## Finding the strain along [010] under uniaxial stress at which Ga8Te3Se3S2 (Cm) reaches a given band gap

For Ga8Te3Se3S2 (Cm), a band gap of 0.41 eV is wanted, with a tolerance of 0.02 eV. The strain along [010] under uniaxial stress is changed from run to run, and the band gap is calculated each time with PBE+D3(BJ) in VASP 6.6.1. Calculations can be run only at the following settings: 0, +1.5, +3 and +4.5 %.

First, the calculation is run at 0 %, giving 0.64 eV. The search was started at an extreme setting, and the result came out too high. Only one direction is left open. With +1.5 %, the next run yields 0.52 eV. The next setting is found with a straight line through the last two runs, which meets the target at about +2.9 %. At +3 %, the nearest setting available, a value of 0.41 eV is obtained. The difference from the target, 0.41 eV, is now within the tolerance, so the search can be ended.